In this example we have 13 crystals that contain germanium and want to find one whose minimum direct gap is 0.504 eV, within 0.100 eV. The minimum direct gap is calculated for one candidate at a time, using optB88-vdW in SIESTA 5.4.2. For these calculations we started from crystal structures that had been relaxed with PBE.

We already know the mean atomic mass for all candidates, and it is listed below.

```
candidate              mean atomic mass (u)
SiGeO4 (C222_1)                          27
ScAuGe (half-Heusler)                   105
Si5Ge (P3m1)                             36
ZrGeO4 (I4_1/a)                          38
SiGeN2O (Cc)                             29
Si2GeC3 (P3m1)                           27
Si3Ge2SnN8 (Pm)                          33
GeSn4Te4S (R3m)                         109
HfGeO4 (Cmmm)                            53
SiGeO4 (C2)                              27
SiGeO4 (Cmmm)                            27
Zr2SiGeO8 (Cmmm)                         34
Si2GeSnO8 (Cmmm)                         31
```

We can let earlier results guide the search. Among crystals that contain germanium, those with a higher mean atomic mass have mostly shown a smaller minimum direct gap.

1. To get started, we calculate HfGeO4 and obtain 1.257 eV.
2. The result is too high. Following our rule, we turn to ScAuGe, which has a higher mean atomic mass of 105 u, and obtain 0.551 eV.

So this is the crystal we were looking for, with a result close enough to 0.504 eV. The search took two runs.